Among 12 films with (11-20) faces that contain sulfur, a crystal with a surface energy of 0.259 J/m² is sought, within a tolerance of 0.020 J/m². Each candidate is calculated in turn, with PET-MAD-S 1.6+D3(BJ) in UPET.

The mean nearest-neighbour distance of each candidate is known from earlier calculations and is listed below.

| candidate | crystal structure | film | mean nearest-neighbour distance (Å) |
|---|---|---|---|
| NaS(11-20) | P6_3/mmc | 8.9 Å | 2.4515 |
| ZnGaPS(11-20) | R3m | 7.6 Å | 2.2953 |
| Cd3TeSeS(11-20) | P3m1 | 4.4 Å | 2.5518 |
| In2CS(11-20) | P3m1 | 3.8 Å | 2.1912 |
| Al2CS(11-20) | R3m | 5.2 Å | 1.9815 |
| Zn2TeS(11-20) | R3m | 4.1 Å | 2.3386 |
| Zn3Cd2S5(11-20) | R3m | 5.9 Å | 2.3163 |
| CdHgTeS(11-20) | P3m1 | 4.5 Å | 2.5333 |
| Ga2S3(11-20) | R-3c | 9.3 Å | 2.2750 |
| KBiS2(11-20) | R-3m | 8.2 Å | 2.7168 |
| Zn2Cd3Te3S2(11-20) | R3m | 4.3 Å | 2.4950 |
| CdZnS2(11-20) | P3m1 | 3.9 Å | 2.3042 |

Earlier results for films with (11-20) faces that contain sulfur show that those with a larger mean nearest-neighbour distance mostly have a lower surface energy. This trend guides the choice of candidates here.

The first calculation, for Zn3Cd2S5(11-20), yielded 0.613 J/m². The result exceeds the target. The next candidate is therefore Zn2Cd3Te3S2(11-20), whose mean nearest-neighbour distance is larger at 2.4950 Å. Its result was 0.312 J/m². A linear estimate from the last two results placed the target at a mean nearest-neighbour distance of about 2.5265 Å. The nearest candidate left was CdHgTeS(11-20) (2.5333 Å), which gave 0.263 J/m². This identifies the crystal in question, and no further candidates were examined.